Using UPET 0.3.1 with PET-OMat-S+D3(BJ), I searched for the biaxial strain in the (001) plane at which the volume per atom of LaLuTa2O8 (C2) comes to 12.895 Å³, within 0.020 Å³. Calculations were possible at -1, 0, +1 and +2 %, and at no other settings.

Run 1 at +2 % comes out at 13.028 Å³. The value so far is too high. Since stretching a crystal usually gives it more volume, the next run goes to 0 %, which gives 12.740 Å³. The last two runs, joined by a straight line, hit the target at roughly +1.1 %. +1 % is the nearest setting I can use, and it gives 12.884 Å³. Close enough to the target of 12.895 Å³. Done after three runs.